A target transverse strain of −0.46 % for NiSb (NiAs type), within 0.05 %, is approached by varying the strain along [0001] under uniaxial stress, with each run computed using MACE-MPA-0 in MACE. Calculations were restricted to -2, -1, +1 and +2 %.

An initial run at −2 % yields 0.45 %.

The value obtained so far was too high. Since a crystal that is stretched in one direction usually shrinks across it, the search was moved to +1 %, where −0.23 % was obtained.

From a straight line through the two most recent results, the target is expected at about +2.0 %. At +2 %, the nearest available setting, −0.46 % is obtained.

The tolerance is therefore satisfied, and the search was completed after three runs.